# Volume per atom of GaAlAs2 (P3m1) as a function of pressure

For GaAlAs2 (P3m1), the volume per atom depends on the pressure. Using PET-OMat-S in UPET 0.3.1, we search for the pressure that gives 23.486 Å³, within 0.040 Å³. Consider only 0, 0.5, 1, 1.5 and 2 GPa, since runs at any other setting are not possible here.

The first run, at 0 GPa, gives 23.670 Å³.

The value so far is too high. Since pressure lowers the volume per atom, the next setting is 1 GPa. It gives 23.307 Å³.

Drawing a straight line through the last two results puts the target near 0.51 GPa. The closest setting available is 0.5 GPa. It gives 23.485 Å³.

The value is accepted. In total, three runs were made.